# The biaxial strain in the (001) plane needed for a given minimum direct gap of GaAs (zinc blende)

For GaAs (zinc blende), the task is to find the biaxial strain in the (001) plane at which the minimum direct gap comes to 0.716 eV, give or take 0.008 eV. The runs were done with G0W0@PBE in ABINIT. The structures were not relaxed with the same method. That step had been done with PBE beforehand. One thing to be aware of is that the setting cannot be varied freely. Runs are possible at -2.4, -1.6, -0.8 and 0 % and at no other values.

I started at 0 %, which gives 0.611 eV.
Starting at an extreme setting has a useful consequence here: the value was too low, so every remaining candidate lies on the same side. The next run used -0.8 % and returned 0.653 eV.
This is closer, but still short of the target. So I went on to -1.6 %, which gives 0.699 eV.
The value moved toward the target, though not far enough. Going further, to -2.4 %, gives 0.737 eV.
Neither -2.4 % nor -1.6 % gives a value within the tolerance, although the target of 0.716 eV lies between their results and they are adjacent settings. The closest is -1.6 %, with 0.699 eV. A linear estimate places the target at about -1.96 %.